Finding the pressure that gives NiSb (NiAs type) a chosen basal-plane Drude plasma energy

We look for the pressure at which NiSb (NiAs type) has a basal-plane Drude plasma energy of 7.048 eV, within 0.030 eV, using PBEsol in Quantum ESPRESSO 7.5. Runs are possible only at the following settings: 0, 5, 10, 15 and 20 GPa.

We start at 0 GPa and obtain 6.511 eV. Starting from an extreme setting gave a value that is too low. That leaves settings on one side only, and the next run, with 5 GPa, gives 6.652 eV. A straight line through the last two runs reaches the target at about 19.0 GPa. The nearest available setting is 20 GPa, which gives 7.052 eV. This is within the tolerance, so the search ends here.